## Searching among crystals of three elements for a target band gap

The task is to find, among 10 crystals of three elements, a crystal with a band gap of 1.28 eV, within 0.20 eV. Candidates are calculated one after another with LDA in CP2K. Before the present calculations, all structures were relaxed with PBEsol.

The mean atomic mass is already known for each candidate and is listed below.

```
candidate  structure  mean atomic mass (u)
Pb2TeSe       Pmc2_1                   155
Ni8Si7Ge          Cm                    46
MgGeN2        Pna2_1                    31
InB3N4         P-43m                    25
CaAgSb          Pnma                    90
Ag5Br2Cl3       Immm                    81
GaInN2          P3m1                    53
Mn3Cu5Ag2     P4/mmm                    70
Sc3AlO6           R3                    26
GaPO4         C222_1                    27
```

Among crystals of three elements, a higher mean atomic mass has mostly been found together with a smaller band gap in earlier results. The search makes use of this.

The calculation for Ni8Si7Ge, the first candidate, yields 0.00 eV. Since the value lies below the target, InB3N4 follows, with its lower mean atomic mass of 25 u. It yields 3.43 eV. The last two results indicate, by a linear estimate, a mean atomic mass of roughly 38 u. Among those left, MgGeN2 with 31 u is nearest, and its result is 2.89 eV. In total, three runs were carried out. Their results, like the rule used to choose candidates, indicate that the wanted crystal should have a mean atomic mass between 31 u and 46 u. Since no untried candidate lies within these bounds, the search stops at this point. The nearest value obtained was 0.00 eV, for Ni8Si7Ge.